A prescribed minimum direct gap for TiSiC2 (P3m1) and the biaxial strain in the (0001) plane required to reach it

The following question is considered: at which biaxial strain in the (0001) plane is a minimum direct gap of 0.897 eV obtained for TiSiC2 (P3m1), within 0.010 eV? It is answered by calculations with PBE in VASP 6.6.1. The settings open to calculation are restricted to -2, -1, 0, +1 and +2 %.

The starting point is +2 %, for which 1.135 eV is found. The first run was made at the outermost setting available, and the value it gave lies above the target. Only settings on one side therefore remain, and the next run is made at +1 %, which gives 1.106 eV. A further step in the same direction is needed, and the run at 0 % gives 1.090 eV. The change was in the right sense but insufficient. A run further on, at -2 %, follows and yields 0.894 eV. The deviation from the target of 0.897 eV is within the tolerance, so the search stops here, after four runs in all.